Target: density of 8.92 g/cm³ ± 0.20 g/cm³ among 9 crystals that contain manganese. Candidates are calculated one by one with LDA in the unnamed plane-wave code. Candidates with their known mean atomic mass:

| candidate | mean atomic mass (u) |
|---|---|
| MnCo2Sb (Heusler) | 74 |
| MnRuGe (P6_3/mmc) | 76 |
| MnAl (CsCl type) | 41 |
| Mn2CrGaN (Pmm2) | 49 |
| MnCoNi3Pt3 (P-4m2) | 109 |
| MnMoN2 (P6_3/mmc) | 45 |
| Gd2MnRuO6 (Fm-3m) | 57 |
| MnNiS2 (P4/mmm) | 44 |
| La2MnRuO6 (Fm-3m) | 53 |

In earlier results for crystals that contain manganese, mean atomic mass and density mostly rise together: a higher mean atomic mass goes with a higher density. The next candidate is chosen on that basis.

1. Run 1, MnCoNi3Pt3: 15.05 g/cm³.
2. Too high. Gd2MnRuO6, whose mean atomic mass is 57 u, is lower in mean atomic mass and gives 8.71 g/cm³.
3. Below target. Next is MnCo2Sb, with a higher mean atomic mass of 74 u: 9.76 g/cm³.

Outcome of the search: no match. By the guiding rule and the data, the wanted mean atomic mass lies between 57 u and 74 u, and no untried candidate has a value between these two. Runs made: three runs. Closest value: 8.71 g/cm³, for Gd2MnRuO6.